Which pressure brings the lattice parameter c of Ti2TaCu3 (P3m1) to 12.734 Å within 0.030 Å? Runs with EAM in LAMMPS 22 Jul 2025 answer this. Calculations exist for 0, 5, 10 and 15 GPa and for no other settings.

The first run, at 10 GPa, gives 12.810 Å. The current value is too high, and pressure usually shortens the lattice parameters. We therefore try 15 GPa and get 12.655 Å. No setting meets the target. 10 GPa and 15 GPa are neighbours, and the target of 12.734 Å lies between their results. Neither is within the tolerance. The closest is 10 GPa, with 12.810 Å. A straight line between the two reaches 12.734 Å at about 12.5 GPa.